**Which biaxial strain in the (0001) plane gives TiAs (NiAs type) the volume per atom I want**

At which biaxial strain in the (0001) plane does the volume per atom of TiAs (NiAs type) reach 16.875 Å³, within 0.020 Å³? I answered this with LDA calculations in VASP. The only settings available for runs are -0.8, 0, +0.8 and +1.6 %.

The first run, at +1.6 %, gives 17.029 Å³. The result so far is too high. Since stretching a crystal usually gives it more volume, I moved to 0 %, which gives 16.751 Å³. Drawing a straight line through the last two results puts the target near +0.71 %. So next is +0.8 %, giving 16.886 Å³. That is within the tolerance, so the search ends here.